### Finding the right strain along [001] under uniaxial stress for the density of CoRu7 (P4/mmm)

For CoRu7 (P4/mmm), we want a density of 11.675 g/cm³ (within 0.006 g/cm³) and ask which strain along [001] under uniaxial stress gives it. Calculations with GFN1-xTB in tblite were used to find out. The runs were limited to -0.8, 0, +0.8 and +1.6 %, so no other settings were available to us.

At 0 %, the result is 11.753 g/cm³. Since stretching a crystal usually lowers its density and our value was too high, it made sense to try +1.6 % next. That run gave 11.675 g/cm³. This meets the target of 11.675 g/cm³ within the tolerance, which ends the search.